Setting pressure so that Ba6InAg (P-6m2) has the wanted density

Target: a density of 5.32 g/cm³ for Ba6InAg (P-6m2), with a tolerance of 0.03 g/cm³. The setting to vary is the pressure, and the calculations use PBEsol in VASP. The settings available for the runs are 0, 0.5, 1 and 1.5 GPa, and no others.

The first run, at 1 GPa, gives 5.54 g/cm³. The value so far is too high. Since pressure raises the density, we move to 0 GPa, which gives 5.23 g/cm³. The linear estimate from the last two runs puts the target near 0.29 GPa. We run at 0.5 GPa, the closest setting available, and get 5.39 g/cm³. Neither 0 GPa nor 0.5 GPa gives a result within the tolerance, although the target of 5.32 g/cm³ lies between them and they are neighbours. The better of the two is 0.5 GPa with 5.39 g/cm³. A straight line through both results crosses the target near 0.28 GPa.